# Formation energy of crystals that contain silicon: locating a target value

Among 13 crystals that contain silicon, we look for one with a formation energy of -1.03 eV/atom, to within 0.10 eV/atom. Candidates are calculated one after another with PBEsol in GPAW.

The table gives the mean nearest-neighbour distance of the candidates, taken from earlier calculations.

| candidate | mean nearest-neighbour distance (Å) |
|---|---|
| ZnSiO3 (R-3) | 1.82 |
| LaCu2Si (R-3m) | 2.56 |
| Mn3Fe3Si2 (P-6m2) | 2.47 |
| SiSn2Pb (P3m1) | 2.67 |
| Ta2Si3Ge (Amm2) | 2.69 |
| SiO2 (P1) | 1.63 |
| Si2Ge3Pb (Cm) | 2.44 |
| W2SiGe3 (Amm2) | 2.65 |
| TaWSi2Ge2 (Cm) | 2.65 |
| PdPtIr2Si2Ge2 (Pm) | 2.42 |
| Si3Ge5Sn2 (Cm) | 2.45 |
| SiSn (zinc blende) | 2.60 |
| Si2Bi2O7 (Fd-3m) | 1.94 |

In earlier results for crystals that contain silicon, the mean nearest-neighbour distance and the formation energy mostly rise together: a larger mean nearest-neighbour distance, a higher formation energy. This trend guides the search among the candidates.

The first candidate is W2SiGe3. Its formation energy comes out at -0.12 eV/atom.

To lower the result, PdPtIr2Si2Ge2 is taken next, with a smaller mean nearest-neighbour distance of 2.42 Å. It gives -0.59 eV/atom.

The value is above the target. The next candidate, Si2Bi2O7, has a smaller mean nearest-neighbour distance of 1.94 Å and yields -1.92 eV/atom.

After three runs, the search stops here. The rule and the results so far place the mean nearest-neighbour distance of the wanted crystal between 1.94 Å and 2.42 Å. No untried candidate has a mean nearest-neighbour distance in that range. The closest value came from PdPtIr2Si2Ge2, with -0.59 eV/atom.